## Screening crystals of three elements for a target density

Which of 10 crystals of three elements has a density of 7.19 g/cm³, to within 0.20 g/cm³? We calculate the density for one candidate at a time, using r2SCAN in the unnamed plane-wave code. Before we start, here is the mean atomic mass of each candidate, which is known in advance.

| candidate | structure | mean atomic mass (u) |
|---|---|---|
| Ti2IrSi2 | P4/mbm | 68.8 |
| MnFePd6 | Fm-3m | 93.7 |
| Mg3As2P4 | P-43m | 38.5 |
| NaYO2 | R-3m | 36.0 |
| YScSi | I4/mmm | 54.0 |
| V2Ni2N | P4/mmm | 46.7 |
| GeSnO4 | P-42_1m | 42.6 |
| AgBS2 | I-42d | 45.7 |
| Nb2CO | Imm2 | 53.5 |
| TaNb6N7 | R-3 | 59.7 |

For crystals of three elements, earlier results suggest that the density is mostly higher where the mean atomic mass is higher. This is our guide in choosing the next candidate.

First, AgBS2: the calculation gives 4.70 g/cm³. The result is below the target, so the next candidate should have a higher mean atomic mass. We choose TaNb6N7, with 59.7 u, and get 9.21 g/cm³. If we draw a straight line through the last two results, the target falls at a mean atomic mass of roughly 53.4 u. The closest remaining candidate is Nb2CO (53.5 u), which gives 7.87 g/cm³. Too high. Following the rule of thumb, we move to a lower mean atomic mass and try V2Ni2N (46.7 u), which gives 7.11 g/cm³. We have found it: V2Ni2N gives 7.11 g/cm³ after four runs.